My question here is which of 11 crystals that contain niobium reaches a Debye temperature of 571.4 K, with a tolerance of 10.0 K. I answered it by calculating candidates one after another with PBEsol in VASP. For each candidate I already have the volume per atom from previous calculations, which the following table lists.

| candidate | volume per atom (Å³) |
|---|---|
| NbC (zinc blende) | 13.8 |
| Nb2Co2SiGe (P-4m2) | 14.7 |
| Ta2NbN3 (P-6) | 11.2 |
| Nb2W3 (R-3m) | 16.3 |
| Nb2Mo3N5 (P-6m2) | 10.2 |
| NbAlO4 (I-4m2) | 11.4 |
| NbPtRu2 (P4/mmm) | 14.5 |
| NbP2 (I4/mmm) | 14.0 |
| TaNbO4 (Pmmm) | 11.7 |
| ZrNb2B6 (R-3m) | 9.4 |
| ScNbO4 (P2/c) | 11.5 |

Among crystals that contain niobium, a larger volume per atom has mostly gone together with a lower Debye temperature in earlier results, and I let this guide my choice.

1. The search starts with Nb2W3. Its Debye temperature is 347.1 K.
2. The result is below the target. Moving to a smaller volume per atom, I took NbC, at 13.8 Å³, which gives 455.8 K.
3. The straight line through the previous two points meets the target at a volume per atom near 11.1 Å³. I chose Ta2NbN3, at 11.2 Å³, as the nearest remaining candidate and found 579.5 K.

This crystal is the one sought, and three runs were enough to find it.